To identify which of 10 elemental crystals had a maximum zone-centre phonon frequency without LO shift of 225 cm⁻¹ within 7 cm⁻¹, the candidates were calculated individually with rev-vdW-DF2 in CP2K. Earlier calculations had already provided the mean nearest-neighbour distance for each candidate, as shown below.

| candidate | structure | mean nearest-neighbour distance (Å) |
|---|---|---|
| Ta | P6/mmm | 2.72 |
| N | Pa-3 | 1.11 |
| Au | P6_3/mmc | 2.90 |
| Ag | P6_3/mmc | 2.92 |
| Ru | hcp | 2.65 |
| Os | hcp | 2.68 |
| Ge | diamond | 2.50 |
| Pd | hcp | 2.76 |
| Si | I4_1/amd | 2.50 |
| Ge | P6_3/mmc | 2.50 |

The choice of candidates was guided by earlier results for elemental crystals, in which the maximum zone-centre phonon frequency without LO shift was mostly lower where the mean nearest-neighbour distance was larger. Au was calculated first, and its maximum zone-centre phonon frequency without LO shift was found to be 147 cm⁻¹. The value lay below the target, so the search moved to a smaller mean nearest-neighbour distance. For Pd, with 2.76 Å, the calculation gave 220 cm⁻¹. The crystal was therefore the one sought, and the search concluded.